Locating a chosen density among crystals that contain gallium

The task is to find, among 11 crystals that contain gallium, one whose density is 5.26 g/cm³ within 0.03 g/cm³. Candidates are calculated one by one with PET-MAD-S 1.6+D3(BJ), using UPET.

The following table gives the mean atomic mass, known already, for all candidates.

| candidate | structure | mean atomic mass (u) |
|---|---|---|
| Ga6Cu2AsP3Te4 | Fmm2 | 76.5 |
| Ga4Te3Se | P-3m1 | 92.6 |
| Ga3Te2S | C2/m | 82.7 |
| GaInSeS | P3m1 | 73.9 |
| AlGaCl6 | C2 | 38.7 |
| GaInSb2 | R3m | 107.0 |
| AlGa4Sb5 | R3m | 91.5 |
| AlGa2Sb3 | P3m1 | 88.6 |
| GaInSe2 | Cm | 85.6 |
| AlGa3In3Sb7 | R3m | 102.4 |
| Ga2AsP | Pmc2_1 | 61.3 |

In the search that follows, one guide is the trend seen earlier for crystals that contain gallium: where the mean atomic mass is higher, the density is mostly higher as well.

A first calculation, for AlGaCl6, yields a density of 2.86 g/cm³. Since the value falls short of the target, the search moves to AlGa3In3Sb7, whose mean atomic mass of 102.4 u is higher. Its result is 5.47 g/cm³. A straight line through the last two results puts the target at a mean atomic mass of about 97.3 u. Of the crystals left, Ga4Te3Se comes nearest, at 92.6 u, and gives 5.35 g/cm³. According to a straight line through the two most recent results, the target corresponds to a mean atomic mass of about 85.2 u. Of the crystals not yet calculated, GaInSe2, with 85.6 u, lies nearest, and it gives 5.28 g/cm³. With this result inside the tolerance, the search among the crystals stops here.